Among 13 crystals that contain germanium, we searched for one with an effective electron mass of 0.477 mₑ to within 0.010 mₑ. Each candidate was calculated in turn with PBE+D3(BJ) as implemented in CP2K. All structures were first relaxed with PBE, a method other than the one used here.

The band gap of each candidate is known from earlier calculations and is listed below.

```
candidate       structure  band gap (eV)
ZnGeO3               C2/c            2.1
Li2GeTeO6              R3            1.7
SiGe3N4O2              P1            3.1
LiAlSiGeO6             C2            4.0
SiGe5N8              R-3m            2.1
Si3Ge3N8             R-3m            2.5
BaSr2MgGe2O8        P-3m1            3.7
Al4Si2GeSnO14          Cm            2.9
Zn2Ga2CdGeO8           Cm            0.6
Li2Al2Si3GeO12         P1            4.5
Si6GeSnO16           Fmmm            3.3
Li2Al2SiGe3O12         P1            3.6
SiGe2SnO8            Pmmm            1.3
```

Among crystals that contain germanium, a larger band gap mostly goes with a larger effective electron mass, according to earlier results. We use this to guide the search.

We started with Li2Al2Si3GeO12, which gave 0.521 mₑ. To lower the result, the next candidate needed a smaller band gap. LiAlSiGeO6, with 4.0 eV, gave 0.474 mₑ. It is therefore the crystal that was looked for. The search required two runs.